We search 13 crystals that contain fluorine for a band gap of 6.97 eV, within 0.30 eV, calculating one candidate at a time with PBE in PySCF. The calculations start from crystal structures that PBEsol has already relaxed.

Our starting point is the mean atomic mass of each candidate, listed below.

| candidate | mean atomic mass (u) |
|---|---|
| K2CrF6 (Fm-3m) | 27.1 |
| CoF3 (ReO3 type) | 29.0 |
| RbKNiF6 (F-43m) | 33.0 |
| ZnCdF4 (Cmmm) | 42.3 |
| Rb2CrF6 (Fm-3m) | 37.4 |
| CsF (rock salt) | 76.0 |
| CaCdF4 (Cmmm) | 38.1 |
| Ca3PF3 (Pm-3m) | 29.7 |
| CsRbHfF6 (P3m1) | 56.8 |
| K2NiF6 (Fm-3m) | 27.9 |
| BaF2 (fluorite) | 58.4 |
| Rb2MnF6 (Fm-3m) | 37.8 |
| CsRbZrF6 (P3m1) | 47.1 |

Earlier results on crystals that contain fluorine point to a trend: where the mean atomic mass is higher, the band gap is mostly larger. This trend guides the choice.

We start with K2NiF6, whose band gap comes out at 1.80 eV. The value is too low. Next comes CsRbHfF6, whose mean atomic mass of 56.8 u is higher, and it gives 7.47 eV. Since the value lies above the target, we move to a lower mean atomic mass and take ZnCdF4, at 42.3 u. It yields 3.00 eV. That is too low, so we turn to a crystal with a higher mean atomic mass: CsRbZrF6, with 47.1 u. It gives 7.00 eV. This is the crystal we are looking for, so the search stops here.